At what biaxial strain in the (11-20) plane does the strain normal to the plane of Ti8C5 (R-3m) reach 0.53 %, within 0.05 %? Calculations with r2SCAN+D3(BJ)-ATM in the unnamed plane-wave code answer the question. Runs were possible at a fixed set of values, namely -1, -0.5, +0.5 and +1 %.

We start at +1 %. The result is -0.47 %. So far the value is too low. Physics tells us that a crystal that is stretched in a plane usually gets thinner across it. That points the search toward +0.5 %. The run there gives -0.24 %. A straight line through the last two runs reaches the target at about -1.17 %. The nearest available setting is -1 %, which gives 0.51 %. This result is close enough to the target of 0.53 %. The search is over after three runs.